**Searching crystals with the rock-salt structure for a chosen longitudinal speed of sound**

Which of 14 crystals with the rock-salt structure had a longitudinal speed of sound of 6.08 km/s, within 0.20 km/s? The longitudinal speed of sound was calculated for one candidate at a time with PET-MAD-S 1.6 in UPET.

The known mean atomic mass of the candidates is shown in the following table.

| candidate | mean atomic mass (u) |
|---|---|
| LaN | 76.5 |
| MgSe | 51.6 |
| TiP | 39.4 |
| CaO | 28.0 |
| MgO | 20.2 |
| PbS | 119.6 |
| InN | 64.4 |
| MgTe | 76.0 |
| NbC | 52.5 |
| GeSn | 95.7 |
| SnSe | 98.8 |
| LaP | 84.9 |
| LaAs | 106.9 |
| YN | 51.5 |

This rule held for crystals with the rock-salt structure in earlier results: those with a higher mean atomic mass mostly had a lower longitudinal speed of sound. It shaped the order of the search.

The search began with GeSn, which gave 3.59 km/s. The result fell short, so a crystal with a lower mean atomic mass came next. NbC, at 52.5 u, gave 6.79 km/s. The last two points, on a straight line, placed the target at a mean atomic mass of about 62.1 u. Among those left, InN with 64.4 u came closest. Its result was 6.22 km/s. With that result, the search had found its crystal after three runs.